**SiGe (R-3m): determination of the biaxial strain in the (0001) plane that yields a specified volume per atom**

This section determines the biaxial strain in the (0001) plane required for SiGe (R-3m) to reach a volume per atom of 23.7 Å³ within 0.1 Å³. All runs were performed in tblite at the GFN1-xTB level. Only the settings -2, -1, 0, +1 and +2 % can be used for the runs.

At 0 %, the first calculation yielded 23.0 Å³.
It is known that stretching a crystal usually gives it more volume. Because the current value is too low, +2 % was chosen next, and it yielded 23.7 Å³.
The target of 23.7 Å³ is thereby met within the tolerance, and the search was stopped.